The task is to find, among 9 films with (11-20) faces, a crystal whose ionisation energy is 5.90 eV. A deviation of 0.06 eV is allowed. The calculations use PBEsol in GPAW 26.7.0, one crystal after another. The table lists the band gap for each candidate. These values come from earlier calculations.

```
candidate	crystal structure	film	band gap (eV)
GeSn(11-20)	R-3m	4.3 Å, H-capped	1.460
SnPb2Se3(11-20)	P-3m1	4.3 Å	1.232
Al2TeC(11-20)	R3m	9.0 Å	0.428
BaAg2S2(11-20)	P-3m1	8.6 Å	1.063
B3PN2(11-20)	P3m1	6.9 Å	0.177
ZnHgS2(11-20)	–	8 Å, S at the surface	1.422
Cd2TeSe(11-20)	R3m	4.5 Å	1.923
HfTeO(11-20)	P3m1	3.5 Å	2.089
Al2BAs3(11-20)	P3m1	3.8 Å	1.496
```

Earlier results for films with (11-20) faces show that those with a larger band gap mostly have a higher ionisation energy. We use this to choose the next candidate. The first candidate is B3PN2(11-20). Its ionisation energy comes out as 4.89 eV. The result lies below the target. So we turn to BaAg2S2(11-20), which has a larger band gap of 1.063 eV. Its value is 4.04 eV. For BaAg2S2(11-20) the value moved the wrong way. The rule of thumb fails here. The band gap alone does not decide the result. We continue. We are too low. A crystal with a larger band gap should help. HfTeO(11-20) has 2.089 eV and gives 5.95 eV. This matches the target of 5.90 eV, so this crystal is the answer.